Goal: a maximum zone-centre phonon frequency without LO shift of 1188 cm⁻¹, within 20 cm⁻¹. Candidates: 8 crystals of four elements. Method: PET-OMat-S in UPET 0.3.1, one candidate per run.

Known in advance: the mean atomic mass of each candidate. Here it is:

| candidate | structure | mean atomic mass (u) |
|---|---|---|
| Co2PdRuSi8 | R3m | 45.84 |
| Sr2PdIrO6 | I4/m | 56.99 |
| AlGaTl4Sb6 | Pm | 137.07 |
| YAlB2N4 | Pm | 24.19 |
| K3BaSe2I | P4/mmm | 77.07 |
| AlIn2AsN4 | Pm | 48.45 |
| TiNbCoRu | P4mm | 75.19 |
| SrCeAlO4 | I4mm | 45.53 |

We use a trend from earlier results. In crystals of four elements, the maximum zone-centre phonon frequency without LO shift is mostly lower when the mean atomic mass is higher.

First candidate: K3BaSe2I. Result: 142 cm⁻¹.

This is too low. So the next crystal should have a lower mean atomic mass. We take YAlB2N4, with mean atomic mass 24.19 u. It gives 1191 cm⁻¹.

So this is the crystal we were looking for.